### Finding the biaxial strain in the (11-20) plane at which FeNiTe2 (P-3m1) reaches a target Fermi velocity

Question: what biaxial strain in the (11-20) plane gives FeNiTe2 (P-3m1) a Fermi velocity of 3.04 ×10⁵ m/s, within 0.01 ×10⁵ m/s? The runs below use PBEsol as implemented in FLEUR. Available settings: -3.6, -2.4, -1.2 and 0 %. Calculations at other settings are not possible.

Run one, at 0 %: 3.02 ×10⁵ m/s. My first run used the setting at one end of the range, and its result came out too low. That leaves only settings on one side, so I ran -2.4 % next, which gives 3.14 ×10⁵ m/s.

Runs at -2.4 % and 0 % enclose the target, so I go to -1.2 %. It gives 3.08 ×10⁵ m/s. I stop here without a hit. The target, 3.04 ×10⁵ m/s, falls between the results for the adjacent settings -1.2 % and 0 %, and neither result is close enough. I record 0 % as the closest, with 3.02 ×10⁵ m/s, and a linear estimate of about -0.4 % for the point where 3.04 ×10⁵ m/s would be reached.